At what share of Sn replaced by Pb does SiGe2Sn (Cm) reach a formation energy of 0.185 eV/atom, within 0.009 eV/atom? Calculations with PET-OMAD-S in UPET can answer that, as follows. Only the following settings can be run: 0, 33.3, 66.7 and 100 %.

A first run at 66.7 % comes out at 0.159 eV/atom.

Since the result is too low and a single run cannot tell the direction, I checked 0 % as well. The result there is 0.058 eV/atom.

That step went the wrong way. On the other side, at 100 %, the calculation gives 0.202 eV/atom.

No setting hits the target. The target of 0.185 eV/atom lies between the results for 66.7 % and 100 %, which are neighbouring settings, but neither result is within tolerance. The closest is 100 %, with 0.202 eV/atom. A straight line between the two results reaches the target at about 87 %.